For Si5GeN8 (Pm), the share of Si replaced by Sn is sought at which the formation energy comes to -0.038 eV/atom, within 0.060 eV/atom. Each run is a calculation with MACE-MPA-0 in MACE 0.3.16. The set of settings at which calculations were possible is limited to 0, 20, 60, 80 and 100 %.

Calculated at 20 %, the value is -0.693 eV/atom.
As the value is too low and the direction of change is not yet known, a further calculation is performed at 60 %. It gives -0.230 eV/atom.
A straight line through the last two results reaches the target at about 77 %. The nearest available setting is 80 %, which gives -0.017 eV/atom.
This lies within the tolerance around the target of -0.038 eV/atom, and the search ends after three runs.